**Finding a crystal with a set elastic constant C11 among crystals that contain nickel**

The target is an elastic constant C11 of 222 GPa, within 4 GPa. The candidates are 10 crystals that contain nickel. Each run uses SevenNet-0 in SevenNet on one candidate. The table shows the volume per atom for each candidate. These values were obtained in earlier calculations.

| candidate | volume per atom (Å³) |
|---|---|
| Al5Ni3CuRh (P4mm) | 12.65 |
| NiCu2PbS4 (I-4) | 20.10 |
| Al5Ni3CuIr (P4mm) | 12.76 |
| NiRuSi4 (P4/mmm) | 14.27 |
| Co3NiPt (P3m1) | 12.99 |
| Ni2PtSi6 (P-3m1) | 14.19 |
| TiAl2CoNi2 (P3m1) | 12.24 |
| Co3Ni3Ru2 (P4mm) | 11.54 |
| Mg4Zn3NiO8 (P3m1) | 12.24 |
| MnFe3Ni12 (P4/mmm) | 11.10 |

Within crystals that contain nickel, the elastic constant C11 is mostly lower where the volume per atom is larger. This rule from earlier results directs the search. The first candidate is NiRuSi4. Its elastic constant C11 comes out as 142 GPa. The result is too low. So the search turns to a smaller volume per atom. The choice is MnFe3Ni12, at 11.10 Å³. Its result is 225 GPa. This value is close enough to the target. No further crystal is checked.